We calculate the product of resistivity and mean free path of 12 crystals of space group Pmm2 with PBE in VASP 6.6.1, one candidate at a time, until one comes within 0.2 ×10⁻¹⁶ Ω m² of 7.1 ×10⁻¹⁶ Ω m².

Here is the Fermi velocity for each candidate, as found in earlier calculations.

| candidate | mean Fermi velocity (×10⁵ m/s) |
|---|---|
| Co2NiRu | 2.3 |
| TaWN2 | 5.0 |
| TaMoN2 | 4.4 |
| AgIrW2 | 3.8 |
| NiCu2Ir | 2.4 |
| CoNiPt2 | 2.8 |
| FeCoPd2 | 3.0 |
| Co2NiIr | 2.6 |
| GaSbAsN | 5.3 |
| CoNiPd2 | 2.8 |
| CuIrW2 | 4.0 |
| NiCu2Ru | 2.3 |

The search draws on a trend seen in earlier results for crystals of space group Pmm2: a higher Fermi velocity mostly comes with a larger product of resistivity and mean free path.

To begin, we calculate FeCoPd2 and obtain 8.8 ×10⁻¹⁶ Ω m². Too high, so we pick a candidate with a lower Fermi velocity. Co2NiIr has 2.6 ×10⁵ m/s and gives 7.4 ×10⁻¹⁶ Ω m². A linear estimate from the last two results points to a Fermi velocity of roughly 2.5 ×10⁵ m/s. We take NiCu2Ir, at 2.4 ×10⁵ m/s the nearest one left, and obtain 7.8 ×10⁻¹⁶ Ω m². With NiCu2Ir, the result moved away from the target. The Fermi velocity is a useful guide here, but not a complete one. We need to come down, so we try Co2NiRu, whose Fermi velocity of 2.3 ×10⁵ m/s is lower. The calculation gives 7.2 ×10⁻¹⁶ Ω m². The result lies within the tolerance, which makes this crystal the answer.